I want to find, among 12 crystals that contain silicon, one with a density of 5.03 g/cm³, within 0.20 g/cm³. I compute the candidates one after another with PBE in CP2K.

The candidates and their known mean atomic masses:

```
candidate,mean atomic mass (u)
Si4GeSn3 (Pm),67.6
Ti3W2Si3 (P6_3/mcm),74.4
Hf3Si2Ge2SnO16 (Pmm2),46.3
Si5Ge3Sn4 (Cm),69.4
Sc2SiGeO7 (Cm),27.5
Ni2PtSi2Ge (Pmm2),73.5
CoPt3Si8 (Pmmm),72.4
Ta2Si3Ge3C2 (R3m),68.8
Si2N2O (Cmc2_1),20.0
Si3SnO8 (Cmmm),27.6
Ni2Si (P6_3/mmc),48.5
CrSi2 (P6_222),36.1
```

In earlier results for crystals that contain silicon, the ones with a higher mean atomic mass have mostly shown a higher density. This guides which candidate I try next.

For the first candidate, Sc2SiGeO7, the result is 3.72 g/cm³. Too low. The next candidate has a higher mean atomic mass: CrSi2 (36.1 u). The result is 5.05 g/cm³. The result is close enough to 5.03 g/cm³, so this crystal is my answer.